Which of 9 crystals of space group R-3m reaches a minimum direct gap of 0.8 eV, within 0.2 eV? To answer this, the minimum direct gap is calculated with G0W0@PBE in VASP 6.6.1, one candidate after another. The crystal structures used in these calculations had previously been relaxed with PBE. The mean atomic mass of each candidate is already known and is listed in the table below.

| candidate | mean atomic mass (u) |
|---|---|
| YInN2 | 57.94 |
| Rb2O | 62.31 |
| LaOF | 57.97 |
| KYF4 | 34.00 |
| InAgO2 | 63.67 |
| RbYS2 | 59.62 |
| YAlN2 | 35.98 |
| KSbS2 | 56.24 |
| SrCN2 | 31.91 |

Previous results for crystals of space group R-3m suggest an opposing trend: where the mean atomic mass is higher, the minimum direct gap is mostly smaller, and the search draws on this.

The first candidate is YAlN2, and its minimum direct gap is calculated to be 3.0 eV.

Because the value exceeds the target, KSbS2 is tried next, since its mean atomic mass of 56.24 u is higher. It returns 2.0 eV.

The result lies above the target, so the next candidate should have a higher mean atomic mass. This is Rb2O, whose mean atomic mass is 62.31 u, and it yields 0.8 eV.

This is accordingly the crystal that the search set out to find.